Goal: a mean nearest-neighbour distance of 2.4183 Å ± 0.0020 Å for W3MoS8 (Pmm2), by varying the share of W replaced by Nb. Calculations: rev-vdW-DF2, VASP 6.6.1. Runs are possible only at 0, 33.3, 66.7 and 100 %.

A first run at 66.7 % yields 2.4280 Å. Too high, so a probe at 0 % follows and gives 2.4136 Å. The last two runs, joined by a straight line, point to about 22 %. At 33.3 %, the closest available, the result is 2.4196 Å. This matches 2.4183 Å within the tolerance. The search ends after three runs.